**Reaching a chosen density in W4Te3S5 (Pm) by adjusting the pressure**

The target is a density of 9.07 g/cm³ (within 0.03 g/cm³) for W4Te3S5 (Pm). Calculations with PBE+D3(BJ) in VASP 6.6.1 locate the required pressure. The accessible settings are limited to 0, 1, 2, 3 and 4 GPa.

We start at 0 GPa and obtain 8.89 g/cm³. The value so far is too low. Since pressure raises the density, the next run uses 1 GPa and gives 9.06 g/cm³. The result agrees with the target of 9.07 g/cm³ within the tolerance, and the search is complete.